Using PBE in GPAW, we look for the biaxial strain in the (0001) plane at which TiPBr (P3m1) has a band gap of 0.959 eV, give or take 0.008 eV. We took structures that had already been relaxed with PBE+D3(BJ). The workflow supports runs at -1.5, -1, -0.5 and 0 % and at no other settings.

The starting point is −1 %, with a result of 1.014 eV. We are above the target but do not yet know which way to go, so we also run at −0.5 %. That gives 1.069 eV. Following a straight line through the last two runs, the target falls at about −1.50 %. So the next run is at −1.5 %, the nearest available setting, giving 0.959 eV. That falls within the tolerance, which finishes the search after three runs.